### Matching a set shear modulus within crystals of space group Pm-3m that contain carbon

The search covers 14 crystals of space group Pm-3m that contain carbon and seeks a shear modulus of 36.6 GPa, within 7.0 GPa, using PBEsol in VASP for one candidate after another.

The following table gives the mean nearest-neighbour distance of each candidate from earlier calculations.

| candidate | mean nearest-neighbour distance (Å) |
|---|---|
| La3InC | 2.797 |
| Ti3VC4 | 2.124 |
| Sc3GaC | 2.401 |
| Cr4CN3 | 2.021 |
| Sc4CN3 | 2.256 |
| Ti3AlC | 2.242 |
| La3PbC | 2.798 |
| Lu3PbC | 2.555 |
| Sc3AlC | 2.421 |
| Sc3TlC | 2.438 |
| Sc3SnC | 2.428 |
| Ta3AlC | 2.303 |
| Sc3InC | 2.440 |
| Ti4C3N | 2.135 |

The search relies on a trend from earlier results for crystals of space group Pm-3m that contain carbon: where the mean nearest-neighbour distance is larger, the shear modulus is mostly lower. Ti4C3N comes first and gives 207.1 GPa. Since the value lies above the target, the search picks La3PbC, whose mean nearest-neighbour distance of 2.798 Å is larger. It gives 41.9 GPa. With this match, the search concludes after two runs.